The search covers 10 crystals of space group I-4m2. Target: an effective hole mass of 0.619 mₑ, within 0.100 mₑ. Each run is one HSE06 calculation in VASP for one candidate.

The table lists the minimum direct gap for each candidate. These values come from earlier calculations.

```json
[
  {"candidate": "Al2AgAsSe2", "minimum direct gap (eV)": 1.89},
  {"candidate": "Sc2AgAsSe2", "minimum direct gap (eV)": 2.42},
  {"candidate": "SiGeSn2O8", "minimum direct gap (eV)": 3.68},
  {"candidate": "KLiMgTe2", "minimum direct gap (eV)": 3.19},
  {"candidate": "In3As2P", "minimum direct gap (eV)": 0.70},
  {"candidate": "Hf2SiGeO8", "minimum direct gap (eV)": 6.97},
  {"candidate": "KLiHgTe2", "minimum direct gap (eV)": 1.34},
  {"candidate": "In2AgAsSe2", "minimum direct gap (eV)": 0.57},
  {"candidate": "KLiCdTe2", "minimum direct gap (eV)": 2.19},
  {"candidate": "Al3As2P", "minimum direct gap (eV)": 2.54}
]
```

In crystals of space group I-4m2, minimum direct gap and effective hole mass mostly rise together: a larger minimum direct gap goes with a larger effective hole mass. Earlier results show this, and we use it here. We calculate In3As2P first. It gives 0.104 mₑ. Too low. We move to a larger minimum direct gap and pick Al2AgAsSe2, whose minimum direct gap is 1.89 eV. This gives 0.393 mₑ. From a straight line through the two most recent points, a minimum direct gap of about 2.82 eV is expected to meet the target. Among those left, Al3As2P (2.54 eV) is nearest, and its result is 0.284 mₑ. This is further from the target, not closer. So minimum direct gap does not explain everything. The search continues after Al3As2P. Since the result is too low, we choose a crystal with a larger minimum direct gap. This is SiGeSn2O8, at 3.68 eV. Its result is 3.034 mₑ. Above the target. Next candidate: KLiMgTe2, with a smaller minimum direct gap of 3.19 eV. Result: 0.682 mₑ. That matches the target. The search stops here.